**Which crystal to pick among crystals that contain sulfur for a target maximum zone-centre phonon frequency without LO shift**

This entry follows a search among 8 crystals that contain sulfur for a maximum zone-centre phonon frequency without LO shift of 345.9 cm⁻¹, to within 3.0 cm⁻¹. Each candidate was calculated in turn with LDA in CP2K. For reference, here is the volume per atom of every candidate, taken from previous calculations.

```
candidate          volume per atom (Å³)
Zn3PbS4 (P3m1)                     21.4
Cd4HgS5 (Imm2)                     24.5
SnPbTeS (R3m)                      27.3
InS (P-6m2)                        25.0
CaCdHg6S8 (P-42m)                  25.3
GeSnS2 (Pm)                        20.8
CuSbS2 (P3m1)                      21.0
Cu2ZnSnS4 (I-42m)                  18.9
```

The choice is guided by earlier results for crystals that contain sulfur. In these, crystals with a larger volume per atom mostly have a lower maximum zone-centre phonon frequency without LO shift.

1. First in line is Cu2ZnSnS4. Its maximum zone-centre phonon frequency without LO shift is 351.0 cm⁻¹.
2. Too high, so we looked for a larger volume per atom. The choice is CuSbS2, whose volume per atom is 21.0 Å³, and the result is 344.4 cm⁻¹.

So this is the crystal we were after, and no further candidates need checking.